# Searching films with (11-20) faces that contain antimony for a target ionisation energy

Calculations with r2SCAN in the unnamed plane-wave code, made for one candidate at a time, are to find which of 15 films with (11-20) faces that contain antimony has an ionisation energy of 5.069 eV, within 0.040 eV. Earlier calculations give the band gap of each candidate, as listed below.

| candidate | crystal structure | film | band gap (eV) |
|---|---|---|---|
| AlGaIn3Sb5(11-20) | R3m | 9.0 Å | 1.0 |
| AlBSb2(11-20) | R3m | 4.0 Å | 1.3 |
| Li4CuAuSb2(11-20) | R3m | 11.3 Å | 0.3 |
| Ga4Sb2AsP(11-20) | – | 8 Å, P at the surface | 1.1 |
| Zn7Al7Sb2P5S7(11-20) | – | 13 Å, Sb at the surface | 1.9 |
| Ga2SbAs(11-20) | R3m | 10.4 Å | 0.8 |
| AlGa2In2Sb5(11-20) | R3m | 6.8 Å | 0.4 |
| GaInSb2(11-20) | R3m | 4.5 Å | 1.3 |
| InB3Sb2P2(11-20) | R3m | 9.3 Å | 0.5 |
| GaInSbN(11-20) | R3m | 7.7 Å | 0.2 |
| RbGaSbH(11-20) | P3m1 | 8.7 Å | 1.7 |
| Al2Ga3SbP4(11-20) | R3m | 7.9 Å | 1.2 |
| Sb(11-20) | R-3m | 6.6 Å | 0.4 |
| In5Sb2AsP2(11-20) | R3m | 6.5 Å | 0.7 |
| ZnSnSbAs(11-20) | R3m | 10.6 Å | 0.5 |

The choice of candidates rests on earlier results for films with (11-20) faces that contain antimony: in these, a larger band gap usually comes with a higher ionisation energy.

The search starts with AlGa2In2Sb5(11-20), which gives 4.886 eV. Too low a result calls for a larger band gap. The choice falls on InB3Sb2P2(11-20), whose band gap is 0.5 eV, and it gives 4.901 eV. The value falls short of the target, so the search moves to a larger band gap, taking In5Sb2AsP2(11-20) (0.7 eV). Its result is 5.109 eV. This crystal is therefore the one sought, and the search ends.